### Finding the pressure at which ZrHfO4 (Pc) reaches a target density

We want to know at which pressure the density of ZrHfO4 (Pc) comes to 8.05 g/cm³, allowing 0.03 g/cm³ either way. PBEsol calculations in VASP will tell us. You can only run the calculation at the following settings: 0, 2.5, 5, 7.5 and 10 GPa.

The first run, at 5 GPa, gives 8.31 g/cm³.

At this point the result is too high, and pressure raises the density. The search therefore continues with 0 GPa, which yields 8.06 g/cm³.

That is close enough to the target of 8.05 g/cm³, and we stop after two runs.